Search among crystals with the wurtzite structure for a chosen effective electron mass

We searched 10 crystals with the wurtzite structure for one with an effective electron mass of 0.320 mₑ, to within 0.010 mₑ. Candidates were calculated one after the other with PBEsol in FLEUR. The geometries entering these calculations come from a prior relaxation with PBE.

Earlier calculations give the minimum direct gap of every candidate. These values are collected in the table below.

| candidate | minimum direct gap (eV) |
|---|---|
| BP | 2.7 |
| AlP | 2.3 |
| MgTe | 2.3 |
| CdTe | 0.5 |
| GaN | 1.7 |
| AlN | 4.0 |
| BN | 8.1 |
| GaP | 1.2 |
| CdSe | 0.4 |
| ZnSe | 1.1 |

The choice is guided by earlier results for crystals with the wurtzite structure: those with a larger minimum direct gap mostly also have a larger effective electron mass.

The search begins with BP. Its effective electron mass is 0.344 mₑ.

Since the result is too high, we moved to a smaller minimum direct gap and calculated AlP (2.3 eV), obtaining 0.320 mₑ.

That matches the target of 0.320 mₑ, so this is the crystal sought, found after two runs.